### Crystals that contain praseodymium and their volumes per atom: finding the one we needed

We had 12 crystals that contain praseodymium and wanted one with a volume per atom of 17.61 Å³, give or take 0.40 Å³. Each candidate took its own PBEsol calculation in VASP, one after the other.

What we knew going in was the mean atomic mass of each candidate, shown below.

```
candidate  structure  mean atomic mass (u)
PrCdHg2      Heusler                 163.6
Pr2O3         P6/mmm                  66.0
PrNi2Si3      P6/mmm                  57.1
Pr3InO         Pm-3m                 110.7
PrO        rock salt                  78.5
PrAl2Ag2      P4/nmm                  82.1
Pr2InGe2      P4/mbm                 108.4
KPrH2          P-3m1                  45.5
LaPrCF           R3m                  77.7
PrN        rock salt                  77.5
PrTl2Cd      Heusler                 165.5
PrB6           Pm-3m                  29.4
```

Among crystals that contain praseodymium, earlier results showed a higher mean atomic mass mostly going with a larger volume per atom, and that guided which candidate we picked.

1. Our first calculation was for PrCdHg2 and gave a volume per atom of 23.34 Å³.
2. To bring the value down, the next pick had a lower mean atomic mass. It was Pr3InO, whose mean atomic mass was 110.7 u, and the result was 22.56 Å³.
3. Since the result was above the target, we moved to a lower mean atomic mass and took Pr2O3 (66.0 u), which gave 20.18 Å³.
4. It was too high, so we went for a crystal with a lower mean atomic mass. That was KPrH2, at 45.5 u, and it came out at 17.46 Å³.

That matched 17.61 Å³, which made this the crystal we had been after.